The target is a minimum direct gap of 0.663 eV, with a tolerance of 0.090 eV, among 11 crystals of space group R3m that contain phosphorus. Each candidate is calculated separately with LAK in VASP 6.6.1. Here is the mean nearest-neighbour distance of each candidate, taken from earlier calculations:

```
candidate    mean nearest-neighbour distance (Å)
Al2SbP                                     2.470
Ga2AsP                                     2.419
NaPCO                                      1.641
Al3Ga2As2P3                                2.411
HfZnP2                                     2.456
B2SbP                                      2.047
Al2AsP                                     2.407
In4As3P                                    2.649
GaAlP2                                     2.309
GaBP2                                      2.091
In2AsP                                     2.621
```

Earlier results for crystals of space group R3m that contain phosphorus show that those with a larger mean nearest-neighbour distance mostly have a smaller minimum direct gap. That guides the choice of the next candidate. The first candidate is GaBP2, with a minimum direct gap of 1.739 eV. To bring the value down, the next candidate has a larger mean nearest-neighbour distance: HfZnP2 (2.456 Å). The result is 1.980 eV. The result for HfZnP2 moved away from the target, against the rule of thumb, so the mean nearest-neighbour distance is not all that matters here. The search goes on. To bring the value down, the next candidate has a larger mean nearest-neighbour distance: In4As3P (2.649 Å). The result is 0.444 eV. Drawing a straight line through the last two results gives a mean nearest-neighbour distance of roughly 2.621 Å. The closest remaining match is In2AsP at 2.621 Å, with a result of 0.636 eV. This is close enough to 0.663 eV, and the search ends here after four runs.